Pressure needed for a chosen lattice parameter a in CF4 (C2/c)

At which pressure does the lattice parameter a of CF4 (C2/c) reach 8.33 Å, within 0.03 Å? Calculations with r2SCAN+D3(BJ) in the unnamed code are used to find out. For this, the options are 0, 2, 4, 6 and 8 GPa, with nothing outside that list.

At 6 GPa, the first result is 7.77 Å. The value so far is too low. Since pressure usually shortens the lattice parameters, the next run uses 2 GPa, which gives 8.02 Å.

Still not far enough, although the direction was right. At 0 GPa, the result is 8.35 Å. That falls within tolerance, which finishes the search in three runs. By interpolation, the setting for exactly 8.33 Å would be about 0.12 GPa.

For reference, the runs described so far are collected below in the order in which they were made.

```
pressure (GPa),a (Å)
6,7.77
2,8.02
0,8.35
```